Target: a minimum direct gap of 9.208 eV, within 0.300 eV, from a pool of 12 crystals of two elements. Each run covers one candidate, using G0W0@PBEsol in VASP. Prior to these calculations, each structure was relaxed using r2SCAN. The table below lists the mean atomic mass of each candidate, which is already known.

| candidate | structure | mean atomic mass (u) |
|---|---|---|
| MgF2 | rutile | 20.8 |
| CO2 | P6_222 | 14.7 |
| SiS2 | C222_1 | 30.7 |
| RuS2 | Pa-3 | 55.1 |
| AlN | wurtzite | 20.5 |
| CdSe | zinc blende | 95.7 |
| TiO2 | P4_2/mnm | 26.6 |
| HgTe | P3_221 | 164.1 |
| GaN | wurtzite | 41.9 |
| SiGe | Ama2 | 50.4 |
| AlSb | wurtzite | 74.4 |
| FeSi | P2_13 | 42.0 |

Guiding the search is a trend seen earlier in crystals of two elements, whose members with a higher mean atomic mass mostly show a smaller minimum direct gap. The first candidate is SiGe, with a minimum direct gap of 0.897 eV. With the result too low, we turn to CO2, which has a lower mean atomic mass (14.7 u). Result: 9.390 eV. This crystal is the one sought, so the search ends after two runs.